The aim is to establish, by PET-MAD-S 1.6+D3(BJ) calculations in UPET 0.3.1, the strain along [010] under uniaxial stress at which the volume per atom of Ti2Sn3S10 (C2/m) equals 21.79 Å³ to within 0.01 Å³. For this study, calculations are possible at 0, +0.75, +1.5 and +2.25 % and at no other setting.

The initial run was made at 0 % and gave 21.56 Å³. The value so far is too low. Since stretching a crystal usually gives it more volume, the next setting is +1.5 %, on the side this indicates. It gives 21.72 Å³. A straight line through the last two runs reaches the target at about +2.16 %. The nearest available setting is +2.25 %, which gives 21.79 Å³. That is close enough to the target, and the search stops at this point.

The table below lists each run in turn, from first to last.

```
strain (%)  volume per atom (Å³)
0                          21.56
1.5                        21.72
2.25                       21.79
```